In this example, the pressure is sought at which the density of states near the Fermi level of Cd2Si2P3I3 (Cm) reaches 0.286 states/eV per atom, within 0.006 states/eV per atom. The question is answered by calculations with LDA in CP2K. Runs are restricted to a fixed set of settings, namely 0, 1, 2 and 4 GPa.

At 0 GPa, the first run gives 0.240 states/eV per atom. The search was started at an extreme setting, and the result came out too low. Only one direction is left open. With 1 GPa, the next run yields 0.250 states/eV per atom. A straight line through the last two runs reaches the target at about 4.6 GPa. The nearest setting available is 4 GPa, where 0.351 states/eV per atom is obtained. By a linear estimate through the last two points, about 2.1 GPa would be needed. The run is therefore made at 2 GPa, the nearest available setting, and gives 0.284 states/eV per atom. The required accuracy has been reached, and the search is finished with four runs.